# The biaxial strain in the (0001) plane at which LaLuO3 (P3m1) reaches a target volume per atom

The aim was to find the biaxial strain in the (0001) plane that brings the volume per atom of LaLuO3 (P3m1) to 14.618 Å³, within 0.008 Å³. The calculations used MACE-MPA-0 in MACE. The calculations are limited to 0, +0.5, +1 and +1.5 %.

We started at 0 % and obtained 14.559 Å³. So far the result is too low. It is known that stretching a crystal usually gives it more volume. The search therefore moves to +0.5 %. There the value is 14.618 Å³. With 14.618 Å³ at +0.5 %, the target was reached.